Runs with r2SCAN in the unnamed code determine at which biaxial strain in the (111) plane the density of AlAs (zinc blende) comes to 3.751 g/cm³, within 0.010 g/cm³. No settings other than -2, -1, 0, +1 and +2 % are available for runs.

First run at -2 %: 3.812 g/cm³.

So far the result is too high, and because stretching a crystal usually lowers its density, the search moves to -1 %: 3.754 g/cm³. This meets the target within the tolerance. The search ends after two runs.